Strain along [111] under uniaxial stress needed for a target effective electron mass in Cs2PdF6 (Fm-3m)

Goal: find the strain along [111] under uniaxial stress at which Cs2PdF6 (Fm-3m) has an effective electron mass of 3.188 mₑ, within 0.002 mₑ. We use SCAN calculations in VASP. The structures used here come from an earlier relaxation with r2SCAN. Values are available at -2, -1, 0, +1 and +2 %. Other settings have no entries.

The search begins at 0 %, with a result of 3.194 mₑ. This is too high. One run does not show which way to go, so a second run is made at +2 %. It gives 3.250 mₑ. The last step went the wrong way. The next run is at -1 %, on the other side. It gives 3.188 mₑ. The target is met within the tolerance. The search ends after three runs.